Goal: among 12 crystals of two elements, one with a Debye temperature of 307 K, within 30 K. The Debye temperature is calculated per candidate with MACE-MPA-0 in MACE. For each candidate the mean nearest-neighbour distance is already known from previous calculations, as shown below.

\begin{tabular}{lr}
\hline
candidate & mean nearest-neighbour distance (Å) \\
\hline
VB2 (P6\_3/mmc) & 1.8974 \\
CrSi2 (I4/mmm) & 2.4768 \\
SrAl2 (cubic Laves) & 3.0931 \\
Al2Pd (P-62m) & 2.6113 \\
LiBr (rock salt) & 2.7637 \\
ThAu (Cmcm) & 3.0669 \\
FeW3 (Fm-3m) & 2.6918 \\
SnSb7 (R3m) & 2.9237 \\
MnPt3 (Cu3Au type) & 2.7784 \\
TaCr (Cmmm) & 2.6057 \\
NbAs2 (C2/m) & 2.6120 \\
VS (I4\_1md) & 2.3649 \\
\hline
\end{tabular}

Earlier results for crystals of two elements show that those with a larger mean nearest-neighbour distance mostly have a lower Debye temperature. This guides the choice of the next candidate.

The first candidate is Al2Pd. Its Debye temperature comes out as 365 K. The result exceeds the target. We pick a crystal with a larger mean nearest-neighbour distance, FeW3 at 2.6918 Å, and obtain 329 K. The search ends with this crystal, which meets the target after two runs.